The aim is to find, among 13 cerium-doped crystals, one whose change in volume per atom comes to 2.48 %, within 0.20 %. I ran PBEsol in the unnamed plane-wave code for one candidate at a time. Here are the candidates with their distance to the site's neighbours, as found in earlier calculations:

| candidate | crystal structure | defect | mean distance to neighbours (Å) |
|---|---|---|---|
| TiN | rock salt | Ce-doped, cell of 32 atoms | 2.25 |
| Mo | bcc | Ce-doped, cell of 32 atoms | 2.72 |
| Al2O3 | R-3c | Ce-doped, cell of 40 atoms | 2.31 |
| MoN | P6_3/mmc | Ce-doped, cell of 32 atoms | 2.34 |
| HfN | rock salt | Ce-doped, cell of 32 atoms | 2.36 |
| ZrO2 | P2_1/c | Ce-doped, cell of 24 atoms | 2.26 |
| CaF2 | fluorite | Ce-doped, cell of 24 atoms | 2.44 |
| TiO2 | P4_2/mnm | Ce-doped, cell of 24 atoms | 2.20 |
| Nb | bcc | Ce-doped, cell of 32 atoms | 2.86 |
| Y2O3 | Ia-3 | Ce-doped, cell of 40 atoms | 2.35 |
| BaTiO3 | Amm2 | Ce-doped, cell of 30 atoms | 2.72 |
| WSi2 | I4/mmm | Ce-doped, cell of 27 atoms | 2.74 |
| W | bcc | Ce-doped, cell of 32 atoms | 2.76 |

I chose candidates using a trend from earlier results for cerium-doped crystals. Within this group, a larger distance to the site's neighbours is mostly accompanied by a smaller change in volume per atom.

I started with Ce-doped WSi2, whose change in volume per atom came out as 4.82 %.

The result was above the target, so the next run was Ce-doped Nb, with its larger distance to the site's neighbours of 2.86 Å. It gave 0.68 %.

A linear estimate from the last two results points to a distance to the site's neighbours of about 2.81 Å. Among those left, Ce-doped W with 2.76 Å comes closest, and its result was 1.08 %.

After three runs, I stopped the search without a match. Judging from the results so far and the rule that guided the search, the wanted crystal should have a distance to the site's neighbours between 2.74 Å and 2.76 Å, but none of the untried candidates lies in that range. The closest result was that of Ce-doped W, at 1.08 %.